In this example we search among 8 crystals of three elements. The goal is a minimum direct gap of 1.051 eV, within 0.080 eV. We run SCAN calculations in VASP 6.6.1, one candidate after another. Before these calculations, the structures were relaxed. The method used for that step was rev-vdW-DF2. Here are the candidates with their mean atomic mass. These values are known in advance.

| candidate | mean atomic mass (u) |
|---|---|
| WO2F2 (Pmc2_1) | 50.8 |
| Ge4Se3S (Pm) | 69.9 |
| ZnGeO2 (Cmc2_1) | 42.5 |
| AlBN2 (Pmma) | 16.5 |
| Hf3Se2S4 (P3m1) | 91.3 |
| GeSb2Te4 (R3m) | 118.1 |
| B6PN5 (P-62m) | 13.8 |
| MgSnS2 (P4mm) | 51.8 |

For crystals of three elements, a higher mean atomic mass mostly goes with a smaller minimum direct gap. Earlier results show this. It helps us pick the next candidate.

1. Let us begin with ZnGeO2. Its minimum direct gap is 2.370 eV.
2. This result is too high. So we pick a crystal with a higher mean atomic mass. We choose Hf3Se2S4, whose mean atomic mass is 91.3 u. It gives 1.611 eV.
3. A linear estimate from the last two results places the target near a mean atomic mass of 127.3 u. The closest remaining candidate is GeSb2Te4, at 118.1 u, giving 0.225 eV.

After three runs, the search has not found the crystal it was looking for. The search rule and the results so far both point to a mean atomic mass between 91.3 u and 118.1 u. We checked the remaining candidates against this range. None of them falls inside it. For comparison, the closest result was 1.611 eV, for Hf3Se2S4.